We ask at which strain along [11-20] under uniaxial stress the band gap of ZnGeO3 (R3c) reaches 2.35 eV, within 0.01 eV, and answer this with calculations using r2SCAN+D3(BJ) in the unnamed plane-wave code. A prior relaxation with r2SCAN supplies the crystal structures for these calculations. Runs are available at -2, -1, 0, +1 and +2 % and at no other settings.

We begin at 0 % and obtain 2.46 eV. The first value is too high, but the way down is not yet clear. A run at +2 % gives 2.35 eV. With this result inside the tolerance, the search concludes.